This study searches for the pressure that brings the minimum optical phonon frequency of LiZnP (half-Heusler) to 290.2 cm⁻¹, to within 3.0 cm⁻¹, using PBEsol calculations in VASP. Only the settings 0, 4, 8 and 12 GPa were available for the runs.

The search begins at 0 GPa, with a result of 236.0 cm⁻¹. The opening run sat at one end of the available settings, and the value it produced was too low. The remaining candidates all lie on one side, so 8 GPa comes next. Its result is 276.1 cm⁻¹.

A linear estimate from the last two results places the target near 10.8 GPa, so the next run is at 12 GPa, the closest available setting. It yields 290.6 cm⁻¹. This meets the target of 290.2 cm⁻¹: at 12 GPa, the value is 290.6 cm⁻¹, reached after three runs.